Target net spin moment per atom of MnCoNi6 (P4/mmm) and the corresponding share of Ni replaced by Fe

The question is at which share of Ni replaced by Fe the net spin moment per atom of MnCoNi6 (P4/mmm) comes to 1.755 μB, within 0.040 μB. It was answered by calculations with PBE using the unnamed plane-wave code. The settings available for the runs are limited to 0, 16.7, 50 and 83.3 %.

At 83.3 %, the first calculation yielded 2.018 μB. Since the first run, at the outermost setting, gave too high a value, only one direction was left open. Accordingly, 50 % was examined next, and 1.744 μB was obtained. The target of 1.755 μB was thus met within the tolerance, and no further runs were made.